Which of these 12 chlorine-doped crystals comes to a change in volume per atom of 4.189 % within 0.200 %? Candidates are taken one at a time, with PBE calculations in the unnamed code.

The distance to the site's neighbours of each candidate is known from earlier calculations:

| candidate | crystal structure | defect | mean distance to neighbours (Å) |
|---|---|---|---|
| ZrB2 | P6/mmm | Cl-doped, cell of 24 atoms | 2.35 |
| GaCuS2 | Cm | Cl-doped, −1% biaxial strain in the (10-10) plane, cell of 32 atoms | 2.48 |
| TaWO4 | P-42_1m | Cl-doped, cell of 24 atoms | 2.42 |
| HfTiSbP | P6_3mc | Cl-doped, cell of 32 atoms | 2.62 |
| CoPdO2 | R-3m | Cl-doped, cell of 28 atoms | 2.13 |
| Be3CuO4 | Amm2 | Cl-doped, cell of 32 atoms | 2.17 |
| GaInO3 | R-3 | Cl-doped, cell of 40 atoms | 2.46 |
| Nb2O5 | Pbam | Cl-doped, cell of 28 atoms | 2.33 |
| K2PdBr4 | P4/mmm | Cl-doped, cell of 28 atoms | 2.35 |
| SrHBr | P4/nmm | Cl-doped, cell of 48 atoms | 3.23 |
| Mo6SnS8 | R-3 | Cl-doped, cell of 30 atoms | 2.46 |
| Zr6CN3 | R3 | Cl-doped, cell of 40 atoms | 2.49 |

The choice is steered by earlier results for chlorine-doped crystals, in which distance to the site's neighbours and change in volume per atom mostly move in opposite directions, a larger distance to the site's neighbours going with a smaller change in volume per atom.

A first run on Cl-doped GaCuS2 returns a change in volume per atom of 1.322 %. Since that is too low, Cl-doped CoPdO2 is run next for its smaller distance to the site's neighbours (2.13 Å). It gives 4.029 %. This crystal is the one sought, and the search ends.